### Finding the biaxial strain in its plane that gives ZnSnTe2 (single layer) a chosen film height

Task: find the biaxial strain in its plane at which ZnSnTe2 (single layer) has a film height of 5.034 Å, give or take 0.010 Å. Each run uses PBE in VASP 6.6.1. Runs are only possible at -1.5, 0, +1.5 and +3 %.

The first run is at -1.5 %. It gives 5.197 Å. The first setting was the outermost one available. Its value was too high. So the remaining choices all lie on one side. We try 0 % next and obtain 5.116 Å.

Fit a straight line to the last two points. It meets the target at about +1.5 %. So the next run is at +1.5 %, the nearest setting, and gives 5.037 Å. This is within the tolerance, so the search ends.